Which biaxial strain in the (111) plane gives LaAlO3 (cubic perovskite) a mean nearest-neighbour distance of 2.0718 Å, within 0.0020 Å? Calculations with PET-OMAD-S, carried out in UPET 0.3.1, settle this. The accessible settings are limited to -2, -1, 0, +1 and +2 %.

At -1 %, the first calculation gives 2.0408 Å. Because stretching a crystal usually moves its atoms apart, the search can respond to a value that is too low in a definite way. It continues with +1 %. That run gives 2.0635 Å. The last two runs define a straight line that meets the target at roughly +1.7 %. The setting +2 % lies closest to this. It gives 2.0726 Å. This meets the target of 2.0718 Å within the tolerance. Three runs were needed in total.

The following table summarizes every run in chronological order.

```
strain (%)  mean nearest-neighbour distance (Å)
-1                                       2.0408
1                                        2.0635
2                                        2.0726
```